**Searching among crystals of space group P4/mmm for a wanted transverse speed of sound**

Our question: among 12 crystals of space group P4/mmm, which one has a transverse speed of sound of 3.043 km/s, to within 0.080 km/s? Each candidate is calculated separately with PET-OMat-S in UPET.

The following table collects the mean nearest-neighbour distance of each candidate from earlier calculations.

```
candidate   mean nearest-neighbour distance (Å)
HfTiRu4Si4                               2.4819
SrLi4Se2I2                               2.7182
TaVRh2                                   2.6786
La2CdCu                                  3.2344
Ni2HgSi                                  2.4952
MnFe2Co                                  2.4479
Mn5Co4Pd                                 2.5011
Sc2V2CoCu                                2.6753
MnZn2Au                                  2.6882
YHfN2                                    2.3452
K2NbBiO6                                 2.2169
CdPbSeS                                  2.9231
```

Earlier results tell us something helpful about crystals of space group P4/mmm: those with a larger mean nearest-neighbour distance mostly have a lower transverse speed of sound. We let this guide the search.

The first candidate is TaVRh2, and its transverse speed of sound comes out as 2.691 km/s.

Since the value falls short, we look for a smaller mean nearest-neighbour distance. Mn5Co4Pd has 2.5011 Å, and its result is 3.078 km/s.

This lies within the tolerance, so the search ends with this crystal.